### Which of the crystals that contain gallium has the effective electron mass we need

The question for this entry: which of 12 crystals that contain gallium has an effective electron mass of 0.094 mₑ, within 0.010 mₑ? We calculate the effective electron mass with TPSS in VASP, one candidate at a time.

From earlier calculations we already know the band gap of every candidate. Here they are:

| candidate | structure | band gap (eV) |
|---|---|---|
| GaInO3 | C2/m | 1.42 |
| Ga2O3 | C2/m | 2.25 |
| Ga3B2N5 | I-4m2 | 2.74 |
| Ga5InN6 | P3m1 | 0.64 |
| AlGa2As2P | I-4m2 | 1.38 |
| ScGaN2 | R-3m | 1.47 |
| Ga3As2P | Imm2 | 0.86 |
| Ga2Si2O7 | C2/m | 3.76 |
| AlGa5N6 | R3 | 2.13 |
| Al2Ga3InP6 | P3m1 | 1.08 |
| Al2Ga3InAs6 | P3m1 | 0.34 |
| GaInN2 | Pmc2_1 | 0.33 |

A useful guide for crystals that contain gallium: in earlier results, a larger band gap mostly came with a larger effective electron mass. We choose candidates with this in mind.

1. We begin with Ga2O3 and obtain 0.225 mₑ.
2. Too high. The next candidate is AlGa2As2P, with a smaller band gap of 1.38 eV, and it gives 0.088 mₑ.

That is within the tolerance, so this is the crystal we were looking for.